The target is a volume per atom of 13.300 Å³ for TaCo3Ru3W (P4mm), within 0.020 Å³. To find the biaxial strain in the (001) plane that gives it, runs with optB88-vdW in CP2K were made. Calculations can only be run at -1.5, -0.75, 0, +0.75 and +1.5 %.

A first run at 0 % results in 13.207 Å³. Because stretching a crystal usually gives it more volume, a value that is too low calls for a move toward +0.75 %. The run there gives 13.299 Å³. The target of 13.300 Å³ is met within the tolerance, and no further runs are needed.